# Computational search for a given Young's modulus in crystals that contain hafnium

The search concerns which of 15 crystals that contain hafnium has a Young's modulus of 200.2 GPa to within 10.0 GPa. Candidates are evaluated one by one using PET-OMAD-S in UPET.

Values of the formation energy from earlier calculations are given below for all candidates.

```
candidate     structure  formation energy (eV/atom)
LiHfPd2         Heusler                      -0.629
Hf3WCN3            P4mm                      -1.270
HfTi2V3N6          C2/m                      -1.546
Zr3Hf3RuN7         I4mm                      -1.619
Hf3AlC             Cmcm                      -0.641
Hf2SiGe            Pmmm                      -0.529
LuHf2B6            R-3m                      -0.907
Hf2TiC3          I4/mmm                      -0.936
Zr2Hf2N3            R3m                      -1.697
Hf3AlN             Cmcm                      -1.041
ZrHfRu2Sb2          R3m                      -0.559
HfTaC2            P-6m2                      -0.729
ZrHfV4               Cm                       0.037
Zr2HfTiSi3Ge         Pm                      -0.897
Hf3CN2             C2/m                      -1.695
```

Earlier results for crystals that contain hafnium show that a higher formation energy mostly goes with a lower Young's modulus, and this trend is used to guide the choice of candidates.

The search begins with Zr2Hf2N3, for which a Young's modulus of 248.1 GPa is calculated. Since this result is too high, a crystal with a higher formation energy is selected next: HfTi2V3N6, with -1.546 eV/atom, which gives 371.9 GPa. For HfTi2V3N6, the deviation from the target increases rather than decreases, which shows that the formation energy is not all that matters. The search proceeds. A higher formation energy is sought next because the value is too high, and Hf2TiC3, with a formation energy of -0.936 eV/atom, gives 400.9 GPa. The result for Hf2TiC3 moves away from the target, contrary to the rule of thumb, indicating that formation energy alone does not determine the outcome. The search is continued. As the result is too high, Hf2SiGe is calculated next, its formation energy of -0.529 eV/atom being higher. It yields 109.1 GPa. Linear estimation based on the last two results indicates a formation energy of roughly -0.656 eV/atom. The candidate nearest to this, Hf3AlC at -0.641 eV/atom, results in 199.0 GPa. With this value, the target of 200.2 GPa is reached, and this crystal was taken as the answer after five runs.